Calculations with PBE in FLEUR MaX-R8.1, carried out for one candidate at a time, are used to find which of 8 crystals with the wurtzite structure has an effective hole mass of 0.373 mₑ within 0.010 mₑ. A relaxation with PBEsol preceded these calculations and supplied the crystal structures.

From earlier calculations, the candidates have the following values of band gap.

| candidate | band gap (eV) |
|---|---|
| GaN | 1.95 |
| ZnS | 2.29 |
| LiI | 4.49 |
| InP | 0.75 |
| ZnO | 0.82 |
| AlP | 1.94 |
| BN | 5.18 |
| BP | 0.99 |

Earlier results for crystals with the wurtzite structure show that those with a larger band gap mostly have a larger effective hole mass. This trend guides the choice of candidates.

Calculated first, AlP has an effective hole mass of 0.448 mₑ. A result above the target calls for a crystal with a smaller band gap. The next candidate, BP (0.99 eV), gives 0.366 mₑ. With its result inside the tolerance, this crystal is the one sought, and no further candidates are examined.